## Which share of O replaced by N sets the lattice parameter b of Al2O3 (C2/m) to a given value

For Al2O3 (C2/m), I searched for the share of O replaced by N that gives a lattice parameter b of 2.96 Å within 0.01 Å, using PBEsol in VASP. Only 0, 5.56, 8.33 and 16.67 % can be run, and nothing in between.

Starting at 5.56 % gives 2.93 Å. The value is below target. To find the direction, a second run at 0 % gives 2.92 Å. Since the last step went away from the target, a run at 8.33 % on the other side gives 2.94 Å. The last two runs, joined by a straight line, reach the target at roughly 16.7 %. At 16.67 %, the nearest possible setting, the result is 2.96 Å. The target was 2.96 Å, and this result is within the tolerance, which ends the search.

Below is the complete record of runs, in chronological order.

```
share replaced (%)  b (Å)
5.56                 2.93
0                    2.92
8.33                 2.94
16.67                2.96
```